Setting the Drude plasma energy of Ir (fcc) by adjusting the pressure

At what pressure does Ir (fcc) get a Drude plasma energy of 10.98 eV, within 0.03 eV? Calculations with r2SCAN in the unnamed plane-wave code answer that. The available runs are at 0, 2.5, 5 and 10 GPa, and computing at any other setting was not possible.

At 0 GPa, the first calculation comes out at 10.78 eV. With the first run at the end of the range already too low, the search could only move one way. Running 5 GPa gave 10.91 eV.

A straight line through the last two runs reaches the target at about 7.7 GPa. The nearest available setting is 10 GPa, which gives 11.04 eV. No setting hits the target. The target of 10.98 eV lies between the results for 5 GPa and 10 GPa, two neighbouring settings, but neither is within tolerance. The closest is 10 GPa at 11.04 eV, and a straight line between the two results reaches the target at about 7.7 GPa.